Search over pressure for a target band gap of Y2TaN3O (Immm)

At which pressure does the band gap of Y2TaN3O (Immm) come to 0.558 eV, to within 0.009 eV? Calculations with r2SCAN+D3(BJ) in the unnamed plane-wave code are used to find out. Runs are limited to 0, 5, 10 and 15 GPa.

The search starts at 15 GPa, with a result of 0.385 eV. Because the first run was made at an end setting and gave a value below the target, the search can continue on one side only. The next run uses 10 GPa and gives 0.445 eV.

A straight line through the last two points meets the target at about 0.6 GPa, so the next run is at 0 GPa, the nearest available setting. It gives 0.563 eV. This meets the target of 0.558 eV within the tolerance, and the search stops here.

All runs are summarised below in the order of execution.

| pressure (GPa) | band gap (eV) |
|---|---|
| 15 | 0.385 |
| 10 | 0.445 |
| 0 | 0.563 |